We want a crystal with a minimum direct gap of 0.9 eV, give or take 0.2 eV, from a set of 9 crystals of space group R3m. Each candidate gets its own MS2 calculation in GPAW.

We have the volume per atom for all candidates from earlier calculations. They are listed here.

```
candidate,volume per atom (Å³)
CsClO3,20.143
KNbSe3,27.194
CuAgCl2,22.301
Zn2TeSe,25.209
B2PN,8.743
Ge4TeSe3,23.203
MgCdSeS,25.625
BeCdSeS,20.887
RbClO3,17.864
```

For crystals of space group R3m, the volume per atom and the minimum direct gap have mostly moved in opposite directions in earlier results. So we pick candidates with that in mind.

The first candidate is B2PN. Its minimum direct gap comes out at 2.0 eV. That is too high, so next is a crystal with a larger volume per atom. This is RbClO3, at 17.864 Å³, and it gives 5.7 eV. This time the volume per atom misled, and the result for RbClO3 moved away from the target. The search goes on. Since the result is too high, we turn to KNbSe3, which has a larger volume per atom (27.194 Å³). It gives 0.8 eV. This crystal meets the target, and we stop.